Which biaxial strain in the (010) plane gives K4BrCl3 (Pmmm) the right in-plane stress

So, for K4BrCl3 (Pmmm): which biaxial strain in the (010) plane brings its in-plane stress to -1.58 GPa, to within 0.10 GPa? We'll work it out with LDA, using GPAW 26.7.0. The runs are limited to -2.4, -1.2, +1.2 and +2.4 %, with nothing in between.

Our first run is at +1.2 %, and it comes out at 0.58 GPa. So far the result is too high. The physics helps here: more stretching needs more tensile stress. Following that, we pick -2.4 %, which comes out at -1.52 GPa. That's within the tolerance of the target, so we can stop here.